We search for the uniaxial strain along z at which the pressure of SiC (wurtzite) reaches 5.84 GPa within 0.30 GPa, computing each run with LDA in the unnamed code. We restrict the calculations to the settings -3, -2.4, -1.8, -1.2 and -0.6 %, since the setup admits no others.

The first run, at -1.8 %, gives 4.29 GPa. So far the value is too low. We know that stretching a crystal lowers the pressure in it. The next run therefore uses -2.4 % and returns 5.81 GPa. The result meets the target of 5.84 GPa within the tolerance, so the search stops here.